# Screening crystals of space group I4mm for a target mean nearest-neighbour distance

The task is to find, among 9 crystals of space group I4mm, a crystal whose mean nearest-neighbour distance is 2.6127 Å to within 0.0200 Å. Each candidate is calculated in turn with PET-OMat-S, using UPET. We can use the mean atomic mass, which is already known for all candidates, and which the table below lists.

```json
[
  {"candidate": "HfW2Si3Ge3", "mean atomic mass (u)": 94.26},
  {"candidate": "TiTaVC3", "mean atomic mass (u)": 52.63},
  {"candidate": "SnP", "mean atomic mass (u)": 74.84},
  {"candidate": "Ti2Nb2VN5", "mean atomic mass (u)": 40.25},
  {"candidate": "Cu2Au2SnSb", "mean atomic mass (u)": 126.92},
  {"candidate": "TiTaWC3", "mean atomic mass (u)": 74.78},
  {"candidate": "GaIn2SbP2", "mean atomic mass (u)": 80.51},
  {"candidate": "LaIrGe3", "mean atomic mass (u)": 109.80},
  {"candidate": "TiCoNiSi6", "mean atomic mass (u)": 37.11}
]
```

Among crystals of space group I4mm, earlier results show that the mean nearest-neighbour distance is mostly larger when the mean atomic mass is higher, which gives us a sensible order in which to test the candidates.

As a first candidate we take TiTaWC3, which gives 2.1428 Å.

Too low. A crystal with a higher mean atomic mass should bring us closer, so we try Cu2Au2SnSb with 126.92 u, which gives 2.7204 Å.

A straight line through the last two results puts the target at a mean atomic mass of about 117.20 u. Of the candidates left, LaIrGe3 is closest, at 109.80 u. It gives 2.6071 Å.

This matches the target of 2.6127 Å, so the search stops after three runs.